### Screening of crystals that contain barium by Young's modulus

Which of 10 crystals that contain barium has a Young's modulus of 33 GPa, within 5 GPa? The Young's modulus is calculated for one candidate at a time, with MACE-MPA-0 in MACE. The formation energy of each candidate is known from earlier calculations. The table below lists them.

```json
[
  {"candidate": "BaTiAl2O6 (P2_1/m)", "formation energy (eV/atom)": -2.90},
  {"candidate": "BaNaCePO6 (F-43m)", "formation energy (eV/atom)": -2.63},
  {"candidate": "Ba2SrRu3O9 (P4/mmm)", "formation energy (eV/atom)": -1.87},
  {"candidate": "BaZr2PbO6 (Pmm2)", "formation energy (eV/atom)": -2.98},
  {"candidate": "BaCaTa2O6 (P4/mmm)", "formation energy (eV/atom)": -2.96},
  {"candidate": "Ba4SnPbO8 (P2/m)", "formation energy (eV/atom)": -2.20},
  {"candidate": "Ba2Te3 (I4_1md)", "formation energy (eV/atom)": -1.43},
  {"candidate": "Ba4Se3S (Pm-3m)", "formation energy (eV/atom)": -2.05},
  {"candidate": "Ba2SrBiP (P4/mmm)", "formation energy (eV/atom)": -0.91},
  {"candidate": "Ba2SrPbO (P4/mmm)", "formation energy (eV/atom)": -1.43}
]
```

For crystals that contain barium, earlier results link formation energy and Young's modulus. A higher formation energy mostly means a lower Young's modulus. The next candidate is chosen on that basis.

Candidate 1 is Ba2SrRu3O9. The calculated Young's modulus is 159 GPa.

The result is above the target. Ba2SrBiP has a higher formation energy (-0.91 eV/atom) and is tried next. It gives 35 GPa.

This is the crystal that was looked for. The search ends here.